Task: among 14 crystals of four elements, find one with an effective electron mass of 0.638 mₑ, within 0.020 mₑ. The effective electron mass is calculated one candidate at a time with r2SCAN in VASP 6.6.1. Below, the band gap of each candidate, taken from earlier calculations.

| candidate | structure | band gap (eV) |
|---|---|---|
| CaBe6CdS8 | P-42m | 3.413 |
| MgZnAl4O8 | F-43m | 5.287 |
| ScTaSn2O6 | P4/mmm | 1.915 |
| Al4SbAs2P | I-4 | 1.393 |
| YGaIn2N4 | Pm | 1.026 |
| BaSc2B2O7 | R32 | 4.639 |
| LuScIn2N4 | P2/m | 2.114 |
| CaYCu3S4 | P-43m | 1.579 |
| Na2YAgBr6 | Fm-3m | 3.115 |
| ZrSnPb2O6 | Amm2 | 2.963 |
| ZrHfSn2O8 | Pm | 3.580 |
| SrZr2PbO6 | P4/mmm | 3.567 |
| MgGeSnO5 | Amm2 | 2.576 |
| AlAgHg2S4 | I-42m | 0.852 |

For crystals of four elements, a larger band gap has mostly come with a larger effective electron mass in earlier results, and the choice uses this. ZrSnPb2O6 comes first, with an effective electron mass of 0.469 mₑ. Too low. A crystal with a larger band gap comes next: BaSc2B2O7, at 4.639 eV. It gives 0.638 mₑ. Done in two runs: this crystal is the one that was looked for.